**Choice of pressure for a target lattice parameter b in H5C7 (P2_1)**

Task: find the pressure that brings the lattice parameter b of H5C7 (P2_1) to 5.59 Å (tolerance 0.02 Å). Method: r2SCAN+D3(BJ), program: the unnamed code. The set of settings for which results can be obtained is limited to 0, 1.5, 3 and 6 GPa.

First run: 0 GPa, result 5.87 Å. The last result is too high, and pressure usually shortens the lattice parameters. Accordingly, 1.5 GPa is tried next. It yields 5.70 Å. A straight line through the last two runs reaches the target at about 2.5 GPa. The nearest available setting is 3 GPa, which gives 5.60 Å. The deviation from the target 5.59 Å is within the tolerance. The search ends here.

The following table gives all runs in chronological order.

```
pressure (GPa)  b (Å)
0                5.87
1.5              5.70
3                5.60
```